**Which of the crystals of space group Pm has the formation energy we need**

I went looking among 13 crystals of space group Pm for one with a formation energy of -2.431 eV/atom (tolerance 0.060 eV/atom), running Quantum ESPRESSO 7.5 with PBEsol on one candidate after another. These are the candidates, each with its known mean atomic mass:

| candidate | mean atomic mass (u) |
|---|---|
| TiNiRu2Si4 | 52.6 |
| Al2Ga2SbN3 | 44.6 |
| TaVSe5 | 89.5 |
| Si5Ge | 35.5 |
| Al5Ga2InAs6N2 | 54.2 |
| Li6VPO8 | 15.7 |
| Ba2SrCa3Hg4 | 128.5 |
| TaNbW2Si6Ge2 | 79.6 |
| YScAl2N4 | 30.5 |
| TiCrPC | 35.7 |
| Cd2Hg2Te3S | 130.1 |
| GaInSbN | 80.1 |
| HfTa2WSi4 | 104.6 |

I chose with one rule in mind: for crystals of space group Pm, earlier results show the mean atomic mass and the formation energy mostly rise together, so a higher mean atomic mass points to a higher formation energy. For Ba2SrCa3Hg4, my first calculation, I got -0.464 eV/atom. That was too high. I tried Li6VPO8 next, with a mean atomic mass of 15.7 u, which is lower, and found -2.448 eV/atom. So this is the crystal I was looking for, and I stopped after two runs.